Among 9 crystals of space group P-43m that contain oxygen, the search looks for a Debye temperature of 341 K, allowing 10 K. Each candidate is calculated separately with MACE-MPA-0 in MACE 0.3.16. Earlier calculations give the volume per atom of each candidate:

```
candidate,volume per atom (Å³)
Mg3CdO4,13.299
Zr4H7O,9.588
La3ZnO4,22.847
Zn3CdO4,13.446
Ag4SO,22.548
Zr3GeO8,11.243
LaZn3O4,14.873
ZnCd3O4,15.702
Ca3ZnO4,16.695
```

Among crystals of space group P-43m that contain oxygen, a larger volume per atom has mostly gone with a lower Debye temperature in earlier results. The search uses this as a guide.

The search starts with Zr4H7O, which gives 462 K. Since the value is above the target, the search moves to a larger volume per atom. Zn3CdO4, at 13.446 Å³, yields 337 K. This crystal is the one sought, and the search stops after two runs.